At which pressure does the lattice parameter c of SiC (wurtzite) reach 4.9471 Å, within 0.0070 Å? Calculations with PET-MAD-S 1.6 in UPET 0.3.1 are used to find it. No settings other than 0, 5, 10, 15 and 20 GPa can be run.

At 0 GPa, the result is 5.0531 Å.

Value too high. The correction follows from the fact that pressure usually shortens the lattice parameters, so 10 GPa is run next and gives 4.9776 Å.

From the last two runs, a linear estimate gives roughly 14.0 GPa. The closest setting that can be used is 15 GPa. It yields 4.9444 Å.

This is within the tolerance, and the search ends after three runs.